## Biaxial strain in the (0001) plane required for a given Fermi velocity of MnTe (NiAs type)

Calculations with LDA in GPAW 26.7.0 determine which biaxial strain in the (0001) plane brings the Fermi velocity of MnTe (NiAs type) to 2.588 ×10⁵ m/s, within 0.010 ×10⁵ m/s. All calculations start from structures relaxed earlier with PBEsol. The settings at which a run can be performed are -2, -1, 0, +1 and +2 %, and no intermediate values are available.

Run 1 is made at 0 %. Result: 2.673 ×10⁵ m/s. This is above the target. One run does not show which direction lowers the value, so a second run is made at -1 %. It gives 2.614 ×10⁵ m/s. The last step moved the value in the right direction but not far enough. The next run goes further, to -2 %, and gives 2.549 ×10⁵ m/s. No available setting meets the target. The neighbouring settings -2 % and -1 % give results on either side of 2.588 ×10⁵ m/s, both outside the tolerance. Closest is -1 %, with 2.614 ×10⁵ m/s. Linear interpolation between the two places the target at about -1.4 %.

The table below lists all runs described above in the order in which they were carried out.

```
strain (%),mean Fermi velocity (×10⁵ m/s)
0,2.673
-1,2.614
-2,2.549
```